### Tuning the maximum zone-centre phonon frequency without LO shift of NiRuSi2 (P4/mmm) by pressure

Target: maximum zone-centre phonon frequency without LO shift of NiRuSi2 (P4/mmm) equal to 454.80 cm⁻¹, tolerance 0.90 cm⁻¹. Variable: pressure. Method: PBEsol. Program: VASP. Runs are available only at the following settings: 0, 1.5, 3 and 6 GPa.

At 0 GPa, the calculated value is 450.55 cm⁻¹. First run: boundary setting, value too low. Consequently only one direction is open. The next run, with 3 GPa, returns 460.07 cm⁻¹. Assuming a linear dependence between the last two runs gives 1.3 GPa. The closest setting available, 1.5 GPa, yields 455.32 cm⁻¹. The tolerance is met. No further runs are made.

The table records each run in the sequence in which it was performed.

| pressure (GPa) | max. phonon at Γ, no LO shift (cm⁻¹) |
|---|---|
| 0 | 450.55 |
| 3 | 460.07 |
| 1.5 | 455.32 |